### Tuning Mg2ZnO3 (P-3m1) to a wanted volume per atom by varying the biaxial strain in the (0001) plane

The question is at which biaxial strain in the (0001) plane the volume per atom of Mg2ZnO3 (P-3m1) reaches 9.054 Å³, within 0.020 Å³. I answered it with rigid-ion Morse calculations in LAMMPS. Only the following settings are available for the runs: -2.4, -1.6, -0.8 and 0 %.

Starting at 0 %, the run gives 9.366 Å³. At this point the result is too high. The physics helps here: stretching a crystal usually gives it more volume. So -0.8 % is the sensible next step, and it returns 9.263 Å³. A linear estimate from the last two runs says about -2.42 %. So the next run is at -2.4 %, the nearest available, giving 9.056 Å³. The result is within the tolerance around the target, which ends the search after three runs.